## Identifying a crystal with a given density among crystals of three elements

Among 10 crystals of three elements, the crystal with a density of 7.692 g/cm³, within 0.300 g/cm³, was searched for by calculating candidates individually with PET-OMat-S in UPET.

For each candidate the mean atomic mass is already available, and the values are listed below.

```
candidate	structure	mean atomic mass (u)
Ta2ZnSn	Pmmm	136.5
CdNi2Pb	P-6m2	109.2
GaAlAs2	P4/mmm	61.6
RbLaO2	R-3m	64.1
Pt4Si3Ge	P2_1	117.2
MgCo6Ge6	P6/mmm	62.6
FeNi2Pd	P4/mmm	69.9
Al2BiP	P3m1	73.5
CoRuAs	P4/nmm	78.3
LiCdP	half-Heusler	50.1
```

In previous work on crystals of three elements, crystals with a higher mean atomic mass were found for the most part to have a higher density. This observation informed the order in which candidates were examined. The first candidate, GaAlAs2, gave a density of 5.364 g/cm³. Since the value was too low, CoRuAs was calculated next, its mean atomic mass of 78.3 u being higher. The result was 9.811 g/cm³. Linear estimation from the two most recent results points to a mean atomic mass of about 70.3 u. Among the remaining crystals, FeNi2Pd, with 69.9 u, is closest and gave 9.443 g/cm³. With the result above the target, the search moved to MgCo6Ge6, whose mean atomic mass is lower at 62.6 u, and obtained 7.864 g/cm³. This crystal thus satisfies the target of 7.692 g/cm³ and concludes the search.